## Screening crystals that contain aluminium for a given band gap

To find which of 11 crystals that contain aluminium has a band gap of 1.75 eV within 0.10 eV, I calculated the candidates one by one with r2SCAN+rVV10 in VASP 6.6.1. Prior to these calculations, the crystal structures were relaxed with rVV10. The mean atomic mass of each candidate is already known and is listed in the following table.

<table>
<tr><th>candidate</th><th>structure</th><th>mean atomic mass (u)</th></tr>
<tr><td>AlGe2SbTe5</td><td>P3m1</td><td>103.6</td></tr>
<tr><td>Al5InSbN5</td><td>P3m1</td><td>36.8</td></tr>
<tr><td>Al2AsI</td><td>Cm</td><td>63.9</td></tr>
<tr><td>AlBN2</td><td>Pmma</td><td>16.5</td></tr>
<tr><td>AlB3N4</td><td>P-6m2</td><td>14.4</td></tr>
<tr><td>AlB3N4</td><td>Amm2</td><td>14.4</td></tr>
<tr><td>Al4Ga2As3I3</td><td>Cm</td><td>71.1</td></tr>
<tr><td>AlB5N6</td><td>P-6m2</td><td>13.8</td></tr>
<tr><td>YAlBN3</td><td>P-3m1</td><td>28.1</td></tr>
<tr><td>AlGaBN3</td><td>P-3m1</td><td>24.9</td></tr>
<tr><td>AlBN2</td><td>P-6m2</td><td>16.5</td></tr>
</table>

For crystals that contain aluminium, earlier calculations show that the band gap mostly falls as the mean atomic mass rises: a higher mean atomic mass usually comes with a smaller band gap. This guided my choice.

Starting with AlB5N6, I obtain 3.72 eV.

Since the result exceeds the target, the next candidate has a higher mean atomic mass. I took Al2AsI (63.9 u) and obtained 0.00 eV.

Drawing a straight line through the two most recent results gives a mean atomic mass of roughly 40.3 u. I therefore calculated Al5InSbN5 (36.8 u), the nearest candidate left, and obtained 0.00 eV.

To raise the result, I turned to AlB3N4 (P-6m2), which has a lower mean atomic mass of 14.4 u. Its result is 3.03 eV.

A straight line through the last two results puts the target at a mean atomic mass of about 23.9 u. Of the remaining candidates, AlGaBN3 comes nearest (24.9 u), and it gives 1.73 eV.

This crystal is therefore the one I was looking for.